# Adjustment of strain along [100] under uniaxial stress to reach a target volume per atom in Ca2SiO4 (P2_1/c)

The question considered here is the strain along [100] under uniaxial stress at which Ca2SiO4 (P2_1/c) attains a volume per atom of 13.66 Å³, with a tolerance of 0.02 Å³. Calculations with rigid-ion Morse, carried out in LAMMPS 22 Jul 2025, are used to answer it. Calculations are available only at -4.5, -3, -1.5 and 0 %.

The search begins at 0 %, where the result is 13.75 Å³. The value obtained so far is too high. Since stretching a crystal usually gives it more volume, the next setting is −1.5 %, which gives 13.69 Å³. The change was in the right direction, though insufficient. Continuing further, a run at −4.5 % gives 13.55 Å³. The results at −4.5 % and −1.5 % lie on either side of the target. A run at −3 %, which falls between them, gives 13.61 Å³. No available setting meets the target. The results for the adjacent settings −3 % and −1.5 % bracket 13.66 Å³, yet both fall outside the tolerance. The nearest result is that of −1.5 %, namely 13.69 Å³, and a straight line between the two results reaches the target at roughly −2.1 %.